The question here is at which pressure the lattice parameter c of Cs2TlAuI6 (P4/mmm) reaches 11.271 Å, within 0.050 Å. We answer it with r2SCAN calculations in VASP. For this question the available settings are 0, 2, 4 and 8 GPa. Intermediate values cannot be run.

Our starting point is 0 GPa, which gives 11.845 Å. The result so far is too high, and pressure usually shortens the lattice parameters. On that basis the search continues with 2 GPa, which returns 11.564 Å. Drawing a straight line through the last two results, we expect the target at about 4.1 GPa. The nearest setting we can use is 4 GPa, and it gives 11.382 Å. The result moved toward the target without reaching it. Going further, to 8 GPa, gives 11.110 Å. No setting reaches the target of 11.271 Å within the tolerance. The neighbouring settings 4 GPa and 8 GPa give results on either side of it, but neither is close enough. The closest is 4 GPa, with 11.382 Å. A straight line between the two results reaches the target at about 5.6 GPa.

The table below lists all of the runs described above, in the order in which they were made.

| pressure (GPa) | c (Å) |
|---|---|
| 0 | 11.845 |
| 2 | 11.564 |
| 4 | 11.382 |
| 8 | 11.110 |